We want to find the pressure that brings the minimum direct gap of Ta2O5 (C2/c) to 5.040 eV, give or take 0.004 eV, using HSE06 in the unnamed code. All calculations start from structures relaxed earlier with r2SCAN. Runs can be done at 0, 3, 6 and 9 GPa, but not at any setting in between or beyond.

Our starting point is 0 GPa, which gives 4.939 eV. The value from the first run, taken at one end of the settings, is too low. Settings on one side are all that is left to try. Next comes 3 GPa, giving 5.031 eV. That moved in the right direction without getting there, so we go on to 6 GPa and get 5.042 eV. This lies within the tolerance, and we stop here after three runs. Between the runs, an interpolated estimate for exactly 5.040 eV is about 5.45 GPa.